This section describes a search among 10 crystals of three elements for a formation energy of -3.208 eV/atom, allowing 0.100 eV/atom. Candidates are calculated one at a time with r2SCAN in the unnamed code.

The table below gives the mean atomic mass of each candidate, which is known beforehand.

| candidate | structure | mean atomic mass (u) |
|---|---|---|
| In3Au2Sn | R-3m | 142.9 |
| HfTi3N4 | P-6m2 | 47.3 |
| Mg3TeS2 | P3m1 | 44.1 |
| Zr5TiO6 | P-6 | 50.0 |
| Mn2AuPd | Pmmm | 103.3 |
| Al2CoRu | P4/mmm | 53.5 |
| Nb2CrMo3 | R-3m | 87.6 |
| ScAsO4 | I-4 | 30.6 |
| Ti3TaO8 | P2/m | 37.7 |
| ZrNbSi2 | Immm | 60.1 |

We know from earlier results that, within crystals of three elements, a higher mean atomic mass usually comes with a higher formation energy, and we let this guide the choice.

The search opens with Zr5TiO6, which gives -2.875 eV/atom.

The result lies above the target, and we therefore turn to a crystal with a lower mean atomic mass: Ti3TaO8, whose mean atomic mass is 37.7 u. It gives -3.235 eV/atom.

This crystal therefore meets the target of -3.208 eV/atom within the tolerance, and the search ends after two runs.